The aim is to find the biaxial strain in the (100) plane at which Ga8As3P5 (Pm) has a band gap of 0.76 eV, within 0.01 eV. The runs were made with LDA in GPAW. All structures used here had first been relaxed with PBE. The choice is limited to 0, +0.5, +1 and +1.5 %, since these are the only settings at which runs can be made.

The search starts at +1 %, with a result of 0.66 eV.

The value is below the target, and a single run does not show which way to go. A second run at +0.5 % gives 0.72 eV.

Drawing a straight line through the two latest points puts the target at roughly +0.17 %. At 0 %, the nearest available setting, the result is 0.76 eV.

Since this falls within the tolerance, the search is complete after three runs.